# Finding the strain along [11-20] under uniaxial stress that gives HfVSe3S (P3m1) the wanted volume per atom

I am looking for the strain along [11-20] under uniaxial stress at which the volume per atom of HfVSe3S (P3m1) comes to 20.878 Å³ (within 0.020 Å³), using PBE+D3(BJ) in VASP. My runs are restricted to -2, -1, 0, +1 and +2 %.

I started at 0 %, which gives 20.988 Å³. The value so far was too high. Since stretching a crystal usually gives it more volume, I moved to −2 %, on the side this points to, and obtained 20.748 Å³. On a linear estimate through the last two runs, the target lies at about −0.9 %. I used −1 %, the nearest available, and obtained 20.866 Å³. This result lies within the tolerance, and I ended the search at this point.